Which share of Se replaced by Sb gives CdSe (wurtzite) a distance to the site's neighbours of 2.803 Å, within 0.010 Å? Runs with r2SCAN in VASP settle it. The search is limited to 0, 5.56, 12.5 and 25 %, as runs at other settings are not possible.

Starting at 12.5 % gives 2.761 Å. Too low. One point gives no direction, so the next run is at 5.56 %, with 2.758 Å.

Moving the other way, to 25 %, gives 2.827 Å, after the last step led away from the target. No available setting reaches 2.803 Å within the tolerance. The results for 12.5 % and 25 %, which are neighbours, enclose it. Of these, 25 % is closer, giving 2.827 Å. Drawing a straight line between them, the target is met near 20.5 %.